The question here is at which pressure the lattice parameter c of MgCd2Sn3O6 (P4mm) reaches 11.514 Å, within 0.030 Å. We'll answer it with SevenNet-l3i5+D3(BJ) calculations in SevenNet 0.13.0. The runs are limited to 0, 1.5, 3 and 4.5 GPa, with nothing in between.

First try: 0 GPa, which gives 12.009 Å. So far the result is too high. The physics helps here: pressure usually shortens the lattice parameters. Following that, we pick 3 GPa, which comes out at 11.573 Å. That moved us toward the target but not all the way, so we push on to 4.5 GPa. It gives 11.446 Å. Neither 3 GPa nor 4.5 GPa gets within the tolerance of the target, even though 11.514 Å falls between their results and there is no setting in between. Of the two, 3 GPa comes closest, at 11.573 Å. Drawing a line between them, we'd expect to reach the target near 3.7 GPa.